The aim is to find, among 9 sheets that contain tin, one with an ionisation energy of 4.693 eV within 0.050 eV. Candidates are calculated one after the other with HSE06@PBE in GPAW 26.7.0. The crystal structures were relaxed beforehand with r2SCAN+rVV10. Earlier calculations give the band gap for every candidate, as shown in the following table.

\begin{tabular}{lrr}
\hline
candidate & form & band gap (eV) \\
\hline
NbSn2BiO6 & single layer & 3.93 \\
SnBiSbTe4 & 2 layers & 0.72 \\
GeSnS3 & 2 layers & 2.38 \\
GeSnSb4Te8 & 2 layers & 0.68 \\
Sn2TeSe & single layer & 1.27 \\
SnPS3 & single layer & 2.34 \\
SnSe & 3 layers & 1.22 \\
HfSnO3 & 2 layers & 3.33 \\
GeSnBi4Te8 & single layer & 1.01 \\
\hline
\end{tabular}

The choice is guided by earlier results for sheets that contain tin, in which a larger band gap mostly coincides with a higher ionisation energy.

We start with HfSnO3, which gives 5.483 eV. The value is too high, so we turn to SnPS3, whose band gap is smaller at 2.34 eV. Its result is 6.177 eV. SnPS3 does not follow the expected trend: its result moved away from the target. Other factors besides the band gap matter, and further candidates are calculated. Being above the target, this calls for a smaller band gap. GeSnSb4Te8, at 0.68 eV, gives 4.724 eV. This result lies within the tolerance, so this crystal is the one looked for.